Finding the strain along [001] under uniaxial stress that gives HfPtSi (half-Heusler) a chosen density

We want the density of HfPtSi (half-Heusler) to come to 11.679 g/cm³, give or take 0.005 g/cm³, by changing the strain along [001] under uniaxial stress. Each run is a calculation with PBE in VASP. Only the following settings are available for runs: 0, +1, +2 and +3 %.

The first run, at +1 %, gives 11.744 g/cm³.

Here stretching a crystal usually lowers its density. With the value so far too high, that places the next run at +2 %, and the result there is 11.712 g/cm³.

The linear estimate from the last two runs is about +3.0 %. The nearest setting we can use is +3 %, and it yields 11.680 g/cm³.

Since this is within the tolerance, the search is finished after three runs.